Problem: at which biaxial strain in the (100) plane does the in-plane stress of Ti2Pb4Sb2O13 (Imm2) reach 1.94 GPa, to within 0.40 GPa? We answer this with PBE calculations in VASP. Keep in mind that calculations are available only at -1.5, -0.75, +0.75 and +1.5 %, so the answer has to be one of these settings.

Starting at +1.5 %, we find 3.28 GPa. So far the result is too high. Recall that more stretching needs more tensile stress. Following that, we try +0.75 % next and obtain 1.72 GPa. This is within the tolerance, so the search stops here. The exact target of 1.94 GPa would lie at about +0.856 %, according to an interpolation between the runs.